Finding the right quasiparticle mass enhancement among crystals of space group Cmmm

We search 9 crystals of space group Cmmm for a quasiparticle mass enhancement of 1.066, within 0.004, calculating one candidate after another with PBEsol+DMFT as implemented in w2dynamics 1.1.5 on the bands of Quantum ESPRESSO 7.5. The crystal structures had been relaxed beforehand with r2SCAN. DMFT describes the paramagnet at 600 K.

Earlier calculations give the maximum lasting d-shell moment of each candidate, as listed below.

| candidate | max. lasting moment of a d shell (μB) |
|---|---|
| RuSiO4 | 0.9 |
| RuW | 0.0 |
| TaRu | 0.1 |
| Al4Ni3Ag | 0.0 |
| WMoSi2Ge2 | 0.0 |
| NbWSi2Ge2 | 0.1 |
| Zr3VC4 | 0.2 |
| NbAl | 0.1 |
| Ti2SiGe | 0.1 |

The choice is guided by earlier results for crystals of space group Cmmm: those whose maximum lasting d-shell moment is larger mostly have a quasiparticle mass enhancement that is larger. Starting with RuW, the calculation gives 1.056. Too low, so a larger maximum lasting d-shell moment is called for. The next choice is TaRu, at 0.1 μB, and it yields 1.067. That settles it: this is the crystal the search set out to find.